# Finding the biaxial strain in the (10-10) plane that gives GaAs (wurtzite) a desired volume per atom

We ask at which biaxial strain in the (10-10) plane the volume per atom of GaAs (wurtzite) reaches 22.2 Å³, within 0.1 Å³, and answer this with PBEsol+D3 calculations in SIESTA. Runs are available at -2, -1, 0, +1 and +2 % and at no other settings.

Our first calculation was done at −1 %. It yields 22.5 Å³.

The value so far is too high. Since stretching a crystal usually gives it more volume, the next run moved to −2 %, which gave 22.2 Å³.

This is within the tolerance of the target value, so the search ends here after two runs.